Strain along [010] under uniaxial stress and the volume per atom of CdSnO3 (Pnma)

We search for the strain along [010] under uniaxial stress that brings the volume per atom of CdSnO3 (Pnma) to 12.30 Å³ within 0.01 Å³, using r2SCAN in VASP. We can run calculations only at 0, +0.75, +1.5 and +2.25 %.

The first run, at 0 %, gives 12.21 Å³.
The current result is too low, and stretching a crystal usually gives it more volume. The search therefore tries +0.75 % next and obtains 12.25 Å³.
A linear estimate from the last two results points to roughly +1.69 %, so the next run goes to +1.5 %, the closest available setting, and returns 12.30 Å³.
That result meets the tolerance, and the search ends after three runs.